Question: which of 10 crystals that contain nickel has a Young's modulus of 170.58 GPa, within 4.00 GPa? We calculate the Young's modulus with SevenNet-0 in SevenNet 0.13.0, one candidate at a time.

Earlier calculations give the formation energy for each candidate, as follows.

```
candidate	formation energy (eV/atom)
NbNiSi (P4_222)	-0.203
Al4Ni3Ag (R-3m)	-0.292
FeCo3Ni4 (P2/m)	-0.013
Ni4PtSi10 (R-3m)	-0.391
AlNi4As3 (P-3m1)	-0.351
NiRu2 (P-3m1)	0.130
Al6CoNiRu (P3m1)	-0.428
FeCoNi2 (Pmm2)	-0.018
MnCoNi6 (P4/mmm)	0.007
InNiCuSb (P2_1)	-0.092
```

For crystals that contain nickel, earlier results point one way: a higher formation energy mostly comes with a higher Young's modulus. The choice of candidate follows this.

NbNiSi first. Its Young's modulus is 76.60 GPa. Below target. Next is MnCoNi6, with a higher formation energy of 0.007 eV/atom. Result: 173.37 GPa. That matches the target of 170.58 GPa, so this crystal is the one, found after two runs.